Target density among crystals that contain nickel

Search over 9 crystals that contain nickel for a density of 9.5 g/cm³ within 0.4 g/cm³. Method: PBEsol in VASP, one candidate per run.

Known mean atomic mass of each candidate:

| candidate | structure | mean atomic mass (u) |
|---|---|---|
| CoNiPtRu | Pmm2 | 103.44 |
| Ni8SiGe3 | Imm2 | 59.63 |
| Na2NiO2 | Cmc2_1 | 27.33 |
| LiY2MgNi | Cmmm | 53.55 |
| Ni2AsBr | P-4m2 | 68.05 |
| Ni2BC | Pmma | 35.05 |
| Fe4Ni2PdPt | P4/mmm | 80.28 |
| MnFe2Ni6Pt3 | Pmm2 | 92.00 |
| VNiPt | Pmmm | 101.57 |

In earlier results for crystals that contain nickel, mean atomic masses and densities mostly rise together, a higher mean atomic mass going with a higher density. This guides the choice. Start with VNiPt: 13.3 g/cm³. Above the target, so a lower mean atomic mass is needed: Ni2AsBr, at 68.05 u, gives 6.3 g/cm³. A straight line through the last two results puts the target at a mean atomic mass of about 83.37 u. Nearest among those left is Fe4Ni2PdPt (80.28 u), which gives 11.0 g/cm³. Result: none found. The results so far and the search rule place the wanted mean atomic mass between 68.05 u and 80.28 u, but no untried candidate lies in that range. Closest: Fe4Ni2PdPt, with 11.0 g/cm³.